## Finding the share of In replaced by Sc that gives In2Si2O7 (C2/m) a chosen density

Which share of In replaced by Sc gives In2Si2O7 (C2/m) a density of 4.6 g/cm³? A deviation of up to 0.1 g/cm³ is accepted. The density is calculated with PBEsol in VASP 6.6.1. The available settings are 0, 25, 50, 75 and 100 %. No others can be computed.

The first run, at 50 %, gives 4.2 g/cm³.

The value is too low, and one point gives no direction. A second run at 100 % gives 3.4 g/cm³.

A straight line through the last two results points to 25 %. The nearest setting we can use is 25 %. It gives 4.6 g/cm³.

Close enough to the target of 4.6 g/cm³. The search ends after three runs.